For Mg2SiO4 (spinel), the biaxial strain in the (001) plane is varied until the density reaches 3.657 g/cm³ within 0.007 g/cm³. Each run is a PBEsol calculation in GPAW. No values are stored for settings other than -3, -2, -1 and 0 %.

First, at 0 %: 3.519 g/cm³. So far the result is too low, and stretching a crystal usually lowers its density. This points to -2 % as the next setting. It gives 3.612 g/cm³. A straight line through the last two runs reaches the target at about -3.0 %. The nearest available setting is -3 %, which gives 3.661 g/cm³. That is within the tolerance. The setting sought is -3 %, with 3.661 g/cm³, found after three runs.

For reference, the runs described above appear in the following table in the sequence in which they were performed.

| strain (%) | density (g/cm³) |
|---|---|
| 0 | 3.519 |
| -2 | 3.612 |
| -3 | 3.661 |